Which strain along [001] under uniaxial stress gives LaPdRuSn2 (I-4m2) a transverse strain of 0.702 %, to within 0.070 %? This is determined by calculations with PBEsol in SIESTA. No settings other than -1.6, -0.8, +0.8 and +1.6 % can be run.

Run 1, at +1.6 %: -0.703 %.
Because a crystal that is stretched in one direction usually shrinks across it, a value that is too low calls for a move toward -0.8 %. That run gives 0.345 %.
A straight line through the last two runs reaches the target at about -1.62 %. The nearest available setting is -1.6 %, which gives 0.736 %.
That meets the target of 0.702 %. Search complete.

For reference, the runs described so far, in the order they were made:

```
strain (%)  transverse strain (%)
1.6                        -0.703
-0.8                        0.345
-1.6                        0.736
```